## Search over strain along [001] under uniaxial stress for a specified volume per atom of HfWO5 (Pm)

For HfWO5 (Pm), the strain along [001] under uniaxial stress is sought at which the volume per atom equals 13.67 Å³ to within 0.02 Å³. The volume per atom is calculated with r2SCAN using the unnamed code. No settings other than -1.2, 0, +1.2 and +2.4 % could be computed in this series.

The first run, at 0 %, gave 13.56 Å³.

The present result is too low, and because stretching a crystal usually gives it more volume, the appropriate side of the range is clear. The next run, at +2.4 %, returned 13.76 Å³.

A linear estimate from the last two results places the target near +1.3 %. The run at +1.2 %, the closest setting available, gave 13.66 Å³.

The result agrees with the target of 13.67 Å³ within the tolerance, so no further runs are needed. The search took three runs.